Our task is to find the thickness of a film with (100) faces that brings the mean nearest-neighbour distance of LiZr (P4/nmm) to 2.9474 Å, within 0.0010 Å. Each trial is a calculation with PBEsol, run in Quantum ESPRESSO. Runs can only be made at 4.5, 6, 7.5 and 9 Å.

At 4.5 Å, the starting point, the value comes out as 2.9516 Å.

The first setting tried was the outermost one available. The value it produced was too high. Only one direction is left open. The next run uses 6 Å and returns 2.9476 Å. This is within the tolerance of the target, so the search ends after two runs.